### Searching point defects in crystals that contain niobium for a target substitution energy

The task is to find which of 13 point defects in crystals that contain niobium has a substitution energy of 1.286 eV, within 0.200 eV. The substitution energy is calculated for one candidate at a time, with PBE in VASP.

The change in volume per atom of every candidate is known from earlier calculations. It is listed below.

\begin{tabular}{lrrr}
\hline
candidate & crystal structure & defect & change in volume (\%) \\
\hline
TiNb2C3 & Immm & Si-doped, cell of 30 atoms & 3.4 \\
NaNbS2 & P6\_3/mmc & Li-doped, cell of 32 atoms & -1.3 \\
ZrNbO4 & P-4m2 & F-doped, cell of 24 atoms & 2.8 \\
Nb3Ga & Pm-3n & Pb-doped, cell of 32 atoms & 1.6 \\
Li2NbBiO6 & R-3 & W-doped, cell of 40 atoms & 0.8 \\
TaNbCo6 & P4/mmm & W-doped, cell of 32 atoms & -0.4 \\
Nb2C & CdI2 type & V-doped, cell of 27 atoms & -1.1 \\
Nb3AlCN3 & Pmm2 & P-doped, cell of 32 atoms & 3.5 \\
Ta2NbAl9 & Fmmm & W-doped, cell of 36 atoms & -0.7 \\
ScNbB4 & Pmmm & S-doped, cell of 24 atoms & 3.1 \\
Li2TaNbO6 & R3 & Mn-doped, cell of 40 atoms & 1.3 \\
Ta5NbN3 & Cm & O-doped, cell of 27 atoms & 0.2 \\
TaNb2C3 & P-3m1 & Pb-doped, cell of 24 atoms & 3.6 \\
\hline
\end{tabular}

Earlier results cover point defects in crystals that contain niobium. In them, a higher substitution energy usually accompanies a larger change in volume per atom. That trend guides which candidate comes next. The first candidate is W-doped Ta2NbAl9. Its substitution energy comes out at 0.752 eV. That is too low. The next candidate has a larger change in volume per atom. It is O-doped Ta5NbN3, with a change in volume per atom of 0.2 %. It gives -0.290 eV. With O-doped Ta5NbN3, the result drifted away from the target. So the change in volume per atom is only a rough guide. The search goes on. As the last value lies below the target, Pb-doped Nb3Ga, with a larger change in volume per atom of 1.6 %, follows. It yields 1.314 eV. Pb-doped Nb3Ga gives 1.314 eV. That meets the target of 1.286 eV. The search took three runs.